**Picking one of the crystals that contain arsenic by its band gap**

The task is to find which of 12 crystals that contain arsenic has a band gap of 1.58 eV, within 0.06 eV. The band gap is calculated one candidate at a time with G0W0@PBE in VASP. For the crystal structures, a relaxation with another method, r2SCAN, was done first.

The table below gives the mean atomic mass of each candidate, which was known in advance.

\begin{tabular}{lrr}
\hline
candidate & structure & mean atomic mass (u) \\
\hline
AlIn3SbAsP2 & Cm & 79 \\
Al2InSb2As & Cm & 81 \\
RbAsF6 & R-3 & 34 \\
B2SbAs & P-4m2 & 55 \\
B3AsP2 & I-4m2 & 28 \\
YAlAs2 & P3m1 & 66 \\
Ga3AlAs4 & P-43m & 67 \\
AlIn2AsP2 & P3m1 & 66 \\
Al4AsP3 & Amm2 & 34 \\
Ga3AsN4 & P3m1 & 43 \\
Al3InAsP3 & Pmm2 & 45 \\
GaAl3As4 & P-43m & 56 \\
\hline
\end{tabular}

Among crystals that contain arsenic, a higher mean atomic mass has mostly gone with a smaller band gap in earlier results. I used that to guide the choice. Starting with GaAl3As4, the calculated band gap is 1.83 eV. The value is too high. Going to a higher mean atomic mass leads to YAlAs2 at 66 u, which gives 1.55 eV. This is close enough to the target of 1.58 eV, so the search ends here, after two runs.